## Density of CdPbS2 (R3m) as a function of pressure

For CdPbS2 (R3m), we look for the pressure at which the density equals 5.874 g/cm³ within a tolerance of 0.030 g/cm³. The answer is found by running PET-OMat-S calculations in UPET at several settings. Calculations in this data set can be run only at 0, 2, 4 and 6 GPa, and no intermediate settings are available.

The initial run is made at 0 GPa and gives 5.203 g/cm³. The value so far was too low, and since pressure raises the density, the search moved to 4 GPa, which gave 5.674 g/cm³. Drawing a straight line through the two most recent results puts the target at about 5.7 GPa. The closest setting that can be used is 6 GPa, which gives 5.883 g/cm³. That result lies close enough to the target of 5.874 g/cm³, and no further runs were needed.